Among 11 films with (111) faces, the one sought has a surface energy of 0.43 J/m², allowing 0.10 J/m². Its surface energy is obtained candidate by candidate with PBEsol in the unnamed plane-wave code. From earlier calculations, the mean nearest-neighbour distance of every candidate is already known:

| candidate | crystal structure | film | mean nearest-neighbour distance (Å) |
|---|---|---|---|
| PdTe2(111) | Pa-3 | 7.6 Å | 2.6353 |
| Sn(111) | fcc | 13.9 Å | 3.2264 |
| VIr3(111) | Cu3Au type | 6.6 Å | 2.6069 |
| Cs2TeCl6(111) | Fm-3m | 12.1 Å | 2.7802 |
| HfRh3(111) | Cu3Au type | 11.2 Å | 2.7006 |
| In8Ag3Au(111) | Pm-3m | 3.8 Å | 2.7726 |
| Ga2Au(111) | antifluorite | 10.5 Å | 2.6278 |
| Co(111) | Fd-3m | 5.6 Å | 2.3195 |
| TaCo3(111) | Cu3Au type | 6.2 Å | 2.4877 |
| Sc6In2O(111) | Fm-3m | 20.5 Å | 2.4003 |
| PdRu3(111) | Cu3Au type | 13.1 Å | 2.6165 |

In earlier results for films with (111) faces, crystals whose mean nearest-neighbour distance is larger mostly had a lower surface energy. The search follows this rule within the family.

A first calculation, for PdRu3(111), yields 2.41 J/m². With the result too high, Sn(111) is chosen for its larger mean nearest-neighbour distance of 3.2264 Å. It returns 0.38 J/m². This crystal matches the target of 0.43 J/m² and is the one that was looked for. The search ends after two runs.